PBE calculations in CP2K 2026.2 are run one candidate at a time to find which of 14 crystals that contain zinc has a band gap of 0.838 eV, within 0.100 eV. Each candidate's mean nearest-neighbour distance, known from earlier calculations, is given in the following table.

| candidate | mean nearest-neighbour distance (Å) |
|---|---|
| ZnPbSe2 (R-3m) | 2.83 |
| Zn3P2 (Pn-3m) | 2.48 |
| Ba2ZnWO6 (Fm-3m) | 2.16 |
| BaZnF4 (R-3m) | 2.25 |
| ZnSnN2 (P3m1) | 2.07 |
| Ca2ZnPt (Amm2) | 2.82 |
| HfZnO3 (R3c) | 2.01 |
| Zn5HgS6 (P3m1) | 2.37 |
| CaZn2Si2 (P4/nmm) | 2.62 |
| Cu2ZnSnSe4 (I-42m) | 2.48 |
| Zn3CdTe4 (P3m1) | 2.71 |
| Ca3ZnF8 (Cmmm) | 2.17 |
| ZnPbTeSe (R3m) | 2.69 |
| Hf2ZnHgO6 (R-3) | 2.06 |

Among crystals that contain zinc, a larger mean nearest-neighbour distance has mostly gone with a smaller band gap in earlier results. The search uses this as a guide.

The first candidate is Hf2ZnHgO6, with a band gap of 1.843 eV.

Too high. Next comes Ca3ZnF8, whose mean nearest-neighbour distance is larger at 2.17 Å, and it gives 5.536 eV.

The result for Ca3ZnF8 moved away from the target, against the rule of thumb, so mean nearest-neighbour distance is not all that counts. The search goes on. ZnPbSe2 follows, as its mean nearest-neighbour distance of 2.83 Å is larger and the last result was too high. The result is 0.000 eV.

Drawing a straight line through the last two results points to a mean nearest-neighbour distance of about 2.73 Å. Zn3CdTe4, with 2.71 Å, is nearest among those left and gives 0.698 eV.

From a linear estimate through the last two results, the target lies near a mean nearest-neighbour distance of 2.69 Å. The closest remaining candidate is ZnPbTeSe, at 2.69 Å, giving 0.835 eV.

This matches the target of 0.838 eV within the tolerance, and after five runs the crystal sought has been found.